I was looking for one among 10 crystals of two elements with a density of 4.6 g/cm³, to within 0.4 g/cm³. Each candidate was calculated in turn in UPET using PET-OMAD-S.

For every candidate the mean atomic mass was already available, as listed below.

| candidate | mean atomic mass (u) |
|---|---|
| PtSe (rock salt) | 137.03 |
| NbRe2 (CdI2 type) | 155.11 |
| BeS (wurtzite) | 20.54 |
| AlIn3 (Cu3Au type) | 92.86 |
| SbAs (CsCl type) | 98.34 |
| CaMg2 (I4/mmm) | 29.56 |
| CdP2 (I4_122) | 58.12 |
| CaSi2 (CdI2 type) | 32.08 |
| Ta3In5 (Im-3m) | 139.62 |
| ZnAg3 (Cu3Au type) | 97.25 |

For crystals of two elements, a higher mean atomic mass had mostly gone with a higher density in earlier results. I chose candidates with that in mind. I started with CaMg2, which gave 1.8 g/cm³. Too low, so I moved to a higher mean atomic mass and tried CdP2, whose mean atomic mass is 58.12 u. The result was 4.4 g/cm³. The result was within the tolerance, so the search among the crystals ended here after two runs.